Target: an elastic constant C44 of 151.0 GPa, within 5.0 GPa. Candidates: 13 crystals of space group P3m1. Each is calculated in turn with PET-MAD-S 1.6 in UPET.

Below is the volume per atom for each candidate, as found in earlier calculations.

| candidate | volume per atom (Å³) |
|---|---|
| Hf2MoCN2 | 11.40 |
| Al3Ga3AsN5 | 12.38 |
| Zn2BeSeS2 | 18.85 |
| Zn3HgTe2Se2 | 27.23 |
| HfTi2MoN4 | 10.06 |
| Ta3VC2 | 13.11 |
| Mg5Cd3S8 | 23.69 |
| Ga8Sb3As2P3 | 24.01 |
| Zn5Hg3SeS7 | 22.27 |
| CaCd2SbP | 25.53 |
| Pb2SbCl | 36.97 |
| MoSi3C4 | 10.94 |
| ZrHf2C2N | 12.41 |

In earlier results for crystals of space group P3m1, volume per atom and elastic constant C44 mostly move in opposite directions. A candidate with a larger volume per atom is therefore expected to have a lower elastic constant C44.

First: Ta3VC2. Result: 82.1 GPa. The last result is too low. A smaller volume per atom points to HfTi2MoN4 (10.06 Å³), which gives 152.9 GPa. The result lies within the tolerance, so this is the crystal being sought.